Which of 12 crystals that contain aluminium has a formation energy of -0.1631 eV/atom, within 0.0200 eV/atom? You calculate the formation energy for one candidate at a time with r2SCAN in VASP. Earlier calculations give the mean nearest-neighbour distance for every candidate. We collect these values in the following table.

```
candidate         mean nearest-neighbour distance (Å)
MnAlCo2 (P4/mmm)                                 2.44
Al2Ga4As5P (P1)                                  2.42
Al2GaSb3 (Imm2)                                  2.67
Al2CS (I-42d)                                    2.06
AlSnTe2 (P4/mmm)                                 3.05
AlGa4P3N2 (R3m)                                  2.13
Al3Ru2 (I4/mmm)                                  2.54
Al2Cu5Rh (R-3m)                                  2.46
Al2BAs3 (Imm2)                                   2.22
AlCuPt2F12 (P-1)                                 1.89
Al4Pt (Ccce)                                     2.53
Al4Cu (I4/mmm)                                   2.68
```

For crystals that contain aluminium, previous calculations show that mean nearest-neighbour distance and formation energy mostly rise together. A larger mean nearest-neighbour distance thus points to a higher formation energy, and we choose accordingly.

1. The first candidate is Al2CS, and its formation energy comes out as -0.7594 eV/atom.
2. The value is too low. Next is Al2Ga4As5P, whose mean nearest-neighbour distance of 2.42 Å is larger, and the result is -0.5138 eV/atom.
3. Joining the last two results by a straight line, you expect the target at a mean nearest-neighbour distance of about 2.93 Å. You pick AlSnTe2, at 3.05 Å, and get -0.1640 eV/atom.

That matches the target of -0.1631 eV/atom, and the search ends after three runs.